### How we picked a crystal by its minimum direct gap from crystals that contain gallium

The search ran over 14 crystals that contain gallium, looking for a minimum direct gap of 3.926 eV within 0.100 eV. Candidates were calculated one after another with r2SCAN in GPAW. The structures we used had already been relaxed with PBEsol, a different method from the one used here. For every candidate the mean atomic mass was on hand from the start, listed in the table below.

| candidate | mean atomic mass (u) |
|---|---|
| Ga6SbAs2P3 (Cm) | 65.2 |
| Al2GaSbN4 (Pm) | 37.7 |
| AlGaPN (Pmc2_1) | 35.4 |
| YAl2GaN4 (P3m1) | 33.6 |
| Al2GaBN4 (Pm) | 23.8 |
| Al5Ga3N8 (Cm) | 28.5 |
| AlGa2Sb3 (P3m1) | 88.6 |
| Ga4As3P (Pc) | 66.8 |
| AlGa3O6 (R3) | 33.2 |
| Lu2AlGaS5O (Cm) | 62.3 |
| Ga2O3 (C2/m) | 37.5 |
| AlGaBP3 (Imm2) | 33.4 |
| Al2GaInSb4 (P3m1) | 90.7 |
| GaInN2 (R3m) | 53.1 |

The choice was guided by earlier results for crystals that contain gallium, where those with a higher mean atomic mass mostly had a smaller minimum direct gap. Our first calculation was for AlGaBP3 and gave a minimum direct gap of 1.028 eV. Since the result was below the target, we moved to a lower mean atomic mass and took Al2GaBN4 (23.8 u), which gave 4.303 eV. From the last two results, a straight line gave about 24.9 u as the mean atomic mass to aim for. Among the remaining crystals Al5Ga3N8 was closest, at 28.5 u, and it gave 3.914 eV. That matched 3.926 eV, which made this the crystal we had been after.